**Exercise: matching a minimum direct gap within a set of crystals of two elements**

Among 10 crystals of two elements, we search for one with a minimum direct gap of 3.58 eV within 0.10 eV, calculating each candidate separately with revPBE in GPAW. All geometries come from an earlier relaxation with PBEsol. We start from the mean atomic mass, which is known for all candidates:

```
candidate,mean atomic mass (u)
HfO2 (P3_121),70.2
TiO2 (P3_121),26.6
PbBr2 (Pnma),122.3
TiO2 (P2_1/c),26.6
Si3N4 (I-43d),20.0
BN (wurtzite),12.4
Ge3N4 (P6_3/m),39.1
WO3 (P6/mmm),58.0
AlN (wurtzite),20.5
SiO2 (P6_3/mmc),20.0
```

Here we rely on earlier results for crystals of two elements, in which a higher mean atomic mass mostly goes together with a smaller minimum direct gap. We begin with Ge3N4 and obtain 2.22 eV. As the value falls short of the target, the next candidate should have a lower mean atomic mass. This is BN, at 12.4 u, which gives 8.35 eV. Too high, then. Next is TiO2 (P3_121), whose mean atomic mass of 26.6 u is higher, and it yields 3.57 eV. This is the crystal we were looking for, so the search ends.